In this part I wanted to find out at which share of Se replaced by Te the volume per atom of Pt2Se3S (P3m1) reaches 21.975 Å³, within 0.200 Å³. To answer this I ran calculations with LDA in SIESTA 5.4.2. I could only run the calculations at 0, 33.3, 66.7 and 100 %.

I began with a run at 33.3 %, which gave 20.000 Å³. The value was below the target, but with only one run I did not know in which direction to change the setting. I therefore tried 100 % next and got 22.034 Å³. Because this result is within the tolerance of the target, I did not need any further runs.